Finding the pressure that gives AlBP2 (P-4m2) a chosen change in volume per atom

This search looks for the pressure that gives AlBP2 (P-4m2) a change in volume per atom of -6.9 %. The tolerance is 0.4 %. Each run uses PBEsol in VASP. Only 5, 10, 15 and 20 GPa can be used. Other settings are not available for runs.

A first calculation at 15 GPa gives -10.1 %. The result lies below the target. A second setting is needed to see the trend. At 10 GPa, the value is -7.2 %. This is within the tolerance. The search ends.